### Target band gap for CaSe (rock salt): search over shear strain ε_xy

Calculations with PBE in the unnamed code are used to determine the shear strain ε_xy at which the band gap of CaSe (rock salt) equals 1.98 eV, within 0.01 eV. Calculations are available only at the following settings: 0, +0.29, +0.57, +0.86, +1.14, +1.43, +1.71 and +2 %.

The search starts at +1.14 %, with a result of 2.02 eV.

This is above the target, and a single run does not show which way to go, so a second run is made at +0.29 %. It gives 2.07 eV.

The linear estimate from the last two runs is about +1.82 %. The run is made at +1.71 %, the nearest available setting, and gives 1.98 eV.

The result agrees with the target of 1.98 eV within the tolerance, so no further runs were made.